The elastic constant C12 of crystals of four elements and the search for a target value

Which of 10 crystals of four elements has an elastic constant C12 of 41 GPa, within 3 GPa? To find out, the elastic constant C12 is calculated with BEEF-vdW in VASP for one candidate at a time.

As a starting point, earlier calculations supply the mean nearest-neighbour distance of each candidate, summarised below.

| candidate | mean nearest-neighbour distance (Å) |
|---|---|
| MgSnPbS3 (P3m1) | 2.83 |
| Mg2AlAgSe4 (I-42m) | 2.50 |
| MgSnPbTe3 (P3m1) | 3.15 |
| MgZn3C4N8 (R-3m) | 1.48 |
| Ca6SiGeO2 (P4/mmm) | 2.57 |
| AlGaIn2Sb4 (P-4m2) | 2.77 |
| Al4Co2RhRu (I4/mmm) | 2.53 |
| Sr2NbAlO6 (Fm-3m) | 2.11 |
| BaYSe2F (P4/mmm) | 2.72 |
| Ca2ScTaO6 (Fm-3m) | 2.17 |

Earlier results for crystals of four elements show that those with a larger mean nearest-neighbour distance mostly have a lower elastic constant C12. We use this to guide the choice among the candidates.

The first candidate is BaYSe2F. Its elastic constant C12 is 29 GPa.

Since the value is too low, we choose Ca6SiGeO2, which has a smaller mean nearest-neighbour distance of 2.57 Å. The calculation yields 24 GPa.

With Ca6SiGeO2 the value moves away from the target, which shows that the mean nearest-neighbour distance is not the only factor. We carry on with the search. To raise the value, the next candidate is Ca2ScTaO6, with a smaller mean nearest-neighbour distance, namely 2.17 Å. Its result is 76 GPa.

Drawing a straight line through the last two results, we expect the target near a mean nearest-neighbour distance of 2.44 Å. The closest remaining candidate is Mg2AlAgSe4 (2.50 Å), which yields 39 GPa.

With this value inside the tolerance, the search is complete after four runs, and this crystal is the one sought.